Calculations with G0W0@PBEsol, carried out in VASP 6.6.1, are used to find the biaxial strain in the (110) plane at which SrF2 (fluorite) has a band gap of 10.257 eV, to within 0.006 eV. Before these calculations, the structures were relaxed with PBEsol. At settings other than -1.5, -0.75, 0, +0.75 and +1.5 %, no runs could be done.

A first run is made at 0 %. It gives 10.240 eV. This value is too low. Since a single run does not indicate in which direction to proceed, a second run is made at +0.75 %. It gives 10.186 eV. The step was in the wrong direction. Going to the opposite side, at −0.75 %, gives 10.255 eV. The deviation from the target is now within the tolerance, and the search is concluded.

The runs described above are listed below in the order in which they were carried out.

```
strain (%)  band gap (eV)
0                  10.240
0.75               10.186
−0.75              10.255
```